The band gap of SiGe (wurtzite) is to be brought to 0.33 eV, within 0.02 eV, by adjusting the biaxial strain in the (10-10) plane. Each run is a PBE calculation in CP2K. The available runs are limited to the settings 0, +0.8, +1.6 and +2.4 %.

A first run at 0 % gives 0.41 eV.

At the extreme setting used first, the value was too high. This leaves only the settings on one side to be tried. The run at +1.6 % gives 0.26 eV.

Linear estimation from the last two runs suggests +0.85 %. Taking the nearest available setting, +0.8 %, one obtains 0.38 eV.

Settings +0.8 % and +1.6 %, which are neighbours, give results either side of 0.33 eV, and neither lies within the tolerance, so no setting is found. The closest result is that of +0.8 %, namely 0.38 eV. A straight-line estimate puts the target at about +1.13 %.